### Target density of states near the Fermi level among films that contain niobium

Target: a density of states near the Fermi level of 0.76 states/eV per atom within 0.02 states/eV per atom, among 10 films that contain niobium. Each candidate is calculated in turn with LDA in VASP 6.6.1. The mean nearest-neighbour distance of each candidate is known from earlier calculations:

```
candidate	crystal structure	film	mean nearest-neighbour distance (Å)
NbW2CN2(11-20)	P-6m2	8.7 Å	2.1072
NbWO4(100)	Cmmm	13.9 Å	1.9561
Ta2NbCN2(010)	Amm2	18.2 Å	2.0590
NbN(11-20)	WC type	7.3 Å	2.1204
TiNb2Al9(100)	C2/m	20.4 Å	2.6593
NbAlRu2(110)	Heusler	6.4 Å	2.5725
TiTaNbMo3(010)	Cmm2	9.1 Å	2.6764
Ta2NbAl9(100)	C2/m	12.7 Å	2.6749
Ba2TiNbS6(10-10)	P-3m1	5.8 Å	2.5540
NbWMo(010)	Fmm2	11.2 Å	2.6865
```

The choice is guided by earlier results for films that contain niobium: where the mean nearest-neighbour distance is larger, the density of states near the Fermi level is mostly higher as well.

1. For TiNb2Al9(100), the first candidate, the density of states near the Fermi level is 0.44 states/eV per atom.
2. The result is too low, so NbWMo(010) follows, with a larger mean nearest-neighbour distance of 2.6865 Å. It yields 0.75 states/eV per atom.

With the result inside the tolerance of the target, this crystal is the one sought. The search took two runs.